I tried to determine the strain along [010] under uniaxial stress at which InBrO (Pmmn) reaches a minimum direct gap of 3.525 eV, allowing a deviation of 0.008 eV. All runs were done with G0W0@PBE in VASP. Before these calculations, I had relaxed the crystal structures with PBE+D3(BJ). Runs were possible only at 0, +1.5, +3 and +4.5 %, so I had to choose from these values.

I started at +1.5 % and got 3.644 eV. With the value too high and only one point so far, I needed a second run to see the trend. At +4.5 % I got 3.529 eV. Because this result is within the tolerance of the target, I did not need any further runs.